Goal: an ionisation energy of 4.89 eV, with a tolerance of 0.05 eV. Candidates: 9 films with (11-20) faces. Method: LDA in VASP, one crystal per run. For each candidate, earlier calculations have already given the band gap:

| candidate | crystal structure | film | band gap (eV) |
|---|---|---|---|
| GaInSbAs(11-20) | P3m1 | 4.2 Å | 1.32 |
| GaAlSb2(11-20) | R3m | 8.6 Å | 0.57 |
| AlGa2Sb3(11-20) | P3m1 | 4.3 Å | 1.06 |
| Pb2TeSe(11-20) | R-3m | 8.8 Å | 0.80 |
| Zn5Se2S3(11-20) | R3m | 7.6 Å | 2.31 |
| NaLuS2(11-20) | R-3m | 3.8 Å | 2.98 |
| NaSnP(11-20) | P6_3mc | 3.8 Å | 0.66 |
| AlB3As2P2(11-20) | R3m | 6.8 Å | 0.51 |
| Ge2SnTe2Se(11-20) | P3m1 | 4.1 Å | 0.59 |

In earlier results on films with (11-20) faces, band gaps and ionisation energies mostly rise together: a larger band gap, a higher ionisation energy. That guides the choice.

A first run on GaInSbAs(11-20) returns an ionisation energy of 5.39 eV.

Too high. A crystal with a smaller band gap comes next: NaSnP(11-20), at 0.66 eV. It gives 4.00 eV.

The last two points suggest, on a straight line, a band gap of about 1.08 eV. With 1.06 eV, AlGa2Sb3(11-20) is the closest remaining choice, giving 5.10 eV.

Joining the last two results by a straight line points to a band gap of roughly 0.98 eV. Pb2TeSe(11-20) lies nearest with 0.80 eV and yields 4.90 eV.

The search ends here, after four runs. This crystal is the one sought.